We sought the biaxial strain in the (0001) plane at which Li4PCl (R-3m) had a mean nearest-neighbour distance of 2.420 Å, within 0.002 Å, and answered the question with PET-OMat-S in UPET. No settings other than -4.5, -3, -1.5 and 0 % could be used for the runs.

A first run was made at 0 %. It gave 2.452 Å.

The current result was too high. As stretching a crystal usually moves its atoms apart, the setting was moved to -3 %, where the value came out at 2.419 Å. Since the value was within the tolerance, the search concluded, having required two runs in all.